Sought: which of 8 films with (10-10) faces has an electron affinity of 3.634 eV, within 0.070 eV. The electron affinity is calculated with RPBE in SIESTA, one candidate at a time. Structures were relaxed beforehand with PBEsol, not with the method used here.

Known band gap of the candidates, from previous calculations:

\begin{tabular}{lrrr}
\hline
candidate & crystal structure & film & band gap (eV) \\
\hline
Ga3As2P(10-10) & P6\_3mc & 10.2 Å & 1.149 \\
K2GeF6(10-10) & P-3m1 & 14.6 Å & 6.173 \\
Ge(10-10) & R-3 & 6.4 Å, H-capped & 1.062 \\
Sr4Se3S(10-10) & R-3m & 6.3 Å & 1.385 \\
SiC(10-10) & P6\_3mc & 5.3 Å, H-capped & 3.287 \\
MgS(10-10) & P6\_3mc & 6.9 Å & 3.309 \\
BN(10-10) & wurtzite & 11.0 Å & 3.861 \\
AlGa3In2As6(10-10) & P31m & 6.1 Å & 0.888 \\
\hline
\end{tabular}

Earlier results for films with (10-10) faces show that those with a larger band gap mostly have a smaller electron affinity. This was used to guide the choice.

For K2GeF6(10-10), taken first, the electron affinity is 0.781 eV. Since the last value falls short of the target, a candidate with a smaller band gap is chosen. Ga3As2P(10-10) (1.149 eV) gives 3.572 eV. This crystal is the one sought, and the search ends.